Searching crystals of space group F222 for a wanted maximum zone-centre phonon frequency without LO shift

Goal: find a crystal among 12 crystals of space group F222 with a maximum zone-centre phonon frequency without LO shift of 394 cm⁻¹ ± 5 cm⁻¹. Each candidate gets its own MACE-MPA-0 run in MACE. Earlier calculations give the volume per atom of every candidate, listed below.

| candidate | volume per atom (Å³) |
|---|---|
| Zn2CuAuSi2 | 15.70 |
| HfWSi4 | 14.77 |
| VWSi4 | 13.08 |
| ScTaGe4 | 16.87 |
| Cd2CuAuSi2 | 17.85 |
| TiNbSi2Ge2 | 15.30 |
| TiNbSi4 | 14.50 |
| NbNiSi2Ge2 | 14.58 |
| TiWSi4 | 13.68 |
| GaIn3Te2S2 | 29.62 |
| TiVSi4 | 13.22 |
| HfMoSi4 | 14.88 |

Earlier results for crystals of space group F222 show that those with a larger volume per atom mostly have a lower maximum zone-centre phonon frequency without LO shift. That guides which candidate to try.

Starting with NbNiSi2Ge2, the calculated maximum zone-centre phonon frequency without LO shift is 288 cm⁻¹.

Too low. Going to a smaller volume per atom, I picked VWSi4 (13.08 Å³), which gives 412 cm⁻¹.

A linear estimate from the two most recent results suggests a volume per atom of approximately 13.30 Å³. The nearest remaining candidate is TiVSi4, with 13.22 Å³, which yields 411 cm⁻¹.

That's too high, so next is a crystal with a larger volume per atom: TiNbSi4, at 14.50 Å³. It gives 383 cm⁻¹.

A straight line through the last two results puts the target at a volume per atom of about 14.00 Å³. Among the remaining candidates, TiWSi4 comes nearest, at 13.68 Å³. It gives 391 cm⁻¹.

That is the one. Finished after five runs.